For HfTiSi2 (P2_1/m), the task is to find the thickness of a film with (110) faces at which the density of states near the Fermi level comes to 0.64 states/eV per atom, give or take 0.01 states/eV per atom. The runs were done with PW91 in SIESTA. Before these calculations, the structures were relaxed with PBE, which is a different method from the one used for the values here. Since the calculations can only be done at 6, 9, 12 and 15.1 Å, the question really comes down to which of these settings gets closest.

Starting at 15.1 Å, the value is 0.57 states/eV per atom.

Starting at an extreme setting has a useful consequence here: the value was too low, so every remaining candidate lies on the same side. The next run used 12 Å and returned 0.64 states/eV per atom. That is close enough to 0.64 states/eV per atom, so no further runs were needed.